Crystals of three elements: selection of a crystal with a given formation energy

This search concerns 11 crystals of three elements, of which one with a formation energy within 0.0900 eV/atom of −2.0462 eV/atom is to be found. Each candidate is evaluated separately in SevenNet 0.13.0 with SevenNet-0+D3(BJ).

The mean atomic mass is known for all candidates, as shown in the table.

\begin{tabular}{lrr}
\hline
candidate & structure & mean atomic mass (u) \\
\hline
Ba4PbO5 & I4/mmm & 83.65 \\
Al3SbAs2 & P3m1 & 58.76 \\
Mg2As2O7 & C2/m & 28.22 \\
MgSnO2 & Cm & 43.75 \\
LiInBr4 & Cmmm & 73.56 \\
AlGaO3 & C2/m & 28.94 \\
ZrHfO4 & C2/m & 55.62 \\
Bi3SbTe6 & Pm & 151.43 \\
Nb4Cu2O11 & C2/m & 39.69 \\
GaGeTe & R-3m & 89.98 \\
SnSiO4 & P2 & 35.13 \\
\hline
\end{tabular}

Earlier results for crystals of three elements show that those with a higher mean atomic mass mostly have a higher formation energy. This is used to guide the choice of candidates.

1. Starting with AlGaO3, a value of −2.5464 eV/atom was obtained.
2. As the last result is too low, MgSnO2, with a higher mean atomic mass (43.75 u), was calculated next and gave −1.8567 eV/atom.
3. A linear estimate from the last two points places the target near a mean atomic mass of 39.68 u. The closest remaining candidate is Nb4Cu2O11, at 39.69 u, which yielded −2.0751 eV/atom.

This crystal reproduces −2.0462 eV/atom within the tolerance and is therefore the one that was looked for.